The target is an in-plane stress of -4.7 GPa for LuAlGa2O6 (Cm), within 0.8 GPa. The setting to vary is the biaxial strain in the (001) plane. Each run uses PBE in Quantum ESPRESSO. The choice of setting is limited to -3, -1.5, +1.5 and +3 %.

The first run is at +3 %. It gives 7.7 GPa.

The result is too high. Recall that more stretching needs more tensile stress. We therefore try -1.5 % and get -4.5 GPa.

Result: -1.5 % gives -4.5 GPa. This is close enough to -4.7 GPa. In total, two runs were made.